We asked at which pressure the band gap of AlIn4Sb5 (Imm2) reaches 0.416 eV, to within 0.010 eV, and answered this with PBEsol+D3(BJ) calculations in SIESTA. Only the settings 0, 0.5, 1, 1.5 and 2 GPa are accessible in these calculations.

We started at 0 GPa, which gives 0.181 eV. Because the first run was made at an extreme setting and its value came out too low, the search can move in one direction only. With 1 GPa, the result is 0.301 eV. A straight line through the last two runs reaches the target at about 1.96 GPa. The nearest available setting is 2 GPa, which gives 0.419 eV. With 0.419 eV at 2 GPa, the target is met, after three runs.